# Selecting by band gap from a set of crystals that contain gallium

We look for a crystal with a band gap of 2.49 eV, give or take 0.20 eV, among 11 crystals that contain gallium. The calculations use PBE in Quantum ESPRESSO 7.5 and are done for one candidate at a time. A relaxation with PBEsol preceded these calculations and provided the crystal structures.

The mean atomic mass is already known for every candidate, as listed below.

```
candidate            mean atomic mass (u)
Y3GaN4 (Pm-3m)                      49.06
Al3Ga4InP8 (Pm)                     45.15
LaGaO3 (Imma)                       51.33
GaPO4 (I-4)                         27.45
GaBSbP (Pmm2)                       58.32
Ti6GaIn (P-6m2)                     58.97
Ga2Tl2TeSeS2 (Pma2)                102.36
ScGaP2O8 (P-4)                      25.38
SrLaGaO4 (I4mm)                     51.46
Sc2GaBN4 (P3m1)                     28.31
GaIn4SbAs4 (Imm2)                   95.05
```

For crystals that contain gallium, earlier results suggest that the band gap tends to be smaller when the mean atomic mass is higher. We let this guide the search.

The first candidate is GaIn4SbAs4, and its band gap comes out as 0.00 eV. Since the value is too low, we look for a lower mean atomic mass. GaBSbP, at 58.32 u, gives 0.00 eV. The result is below the target. The next candidate should have a lower mean atomic mass, so we take GaPO4 (27.45 u) and obtain 4.86 eV. A straight line through the last two results puts the target at a mean atomic mass of about 42.50 u. Of the remaining crystals, Al3Ga4InP8 comes nearest (45.15 u), and it gives 1.54 eV. We are below the target, so we move to Sc2GaBN4, with a lower mean atomic mass of 28.31 u. Its result is 2.52 eV. Since this crystal meets the target, the search is finished after five runs.